The isotropic strain at which WS2 (P6_3/mmc) reaches the band gap I was after

Using PBE+D3(BJ) in the unnamed plane-wave code, I looked for the isotropic strain at which the band gap of WS2 (P6_3/mmc) equals 0.89 eV to within 0.01 eV. I could only run the calculations at -3, -2.4, -0.6 and 0 %, so the answer has to come from those settings.

My first run, at -3 %, gives 0.66 eV. Because I had started at an extreme setting and fallen short, there was only one direction left to go. I moved to -0.6 % and obtained 0.85 eV.

Drawing a straight line through the last two results, I expect the target near -0.09 %. I ran the closest available setting, 0 %, and got 0.88 eV. That meets the target: at 0 %, the value is 0.88 eV, after three runs in total.